The aim is to find the strain along a shortest lattice vector under uniaxial stress that gives MoS2 (single layer) an electron affinity of 4.320 eV, within 0.010 eV. This is worked out with a series of calculations using r2SCAN in VASP. Before these calculations, the structures had been relaxed with PBE. Only -2, -1, 0, +1 and +2 % are available as settings for the runs.

To begin with, a run at 0 % gives 4.363 eV. That lies above the target. To see which way to go, a second run is made at −2 %, and it gives 4.224 eV. The linear estimate from the last two runs is about −0.6 %. The nearest setting to that is −1 %, and the run there gives 4.296 eV. Neither −1 % nor 0 % works. These neighbouring settings give results on either side of the target of 4.320 eV, but both fall outside the tolerance. The best we can do is −1 %, which gives 4.296 eV, while a straight line between the two results crosses the target at about −0.6 %.